Finding the strain along [0001] under uniaxial stress that gives InAlN2 (R3m) a set transverse strain

We want the strain along [0001] under uniaxial stress at which the transverse strain of InAlN2 (R3m) reaches -0.191 %, within 0.040 %. PET-OMAD-S calculations in UPET answer this. Our data set gives results at -1.6, -0.8, +0.8 and +1.6 % only.

At -1.6 % the calculation gives 0.407 %.

Physics points the way here: a crystal that is stretched in one direction usually shrinks across it. With the value too high, we pick +0.8 %. The result is -0.187 %. We are within the tolerance now, and the search stops after two runs.